Our question is this: which pressure brings the volume per atom of VPbO3 (P4mm) to 11.02 Å³, to within 0.05 Å³? To find out, we run calculations with PBEsol in the unnamed code. The available settings are -1, 0, 0.3, 0.7, 1.5, 3, 5, 7.5 and 10 GPa, and runs can only be done at these values.

At 1.5 GPa, the first calculation gives 12.86 Å³. The value so far is too high. Since pressure lowers the volume per atom, the next run uses 5 GPa, and it gives 11.11 Å³. Since the last step helped but fell short, the next run goes further, to 7.5 GPa. It gives 10.99 Å³. That is close enough to the target of 11.02 Å³, so the search stops here after three runs. For exactly 11.02 Å³, interpolation between the runs gives a setting of about 6.875 GPa.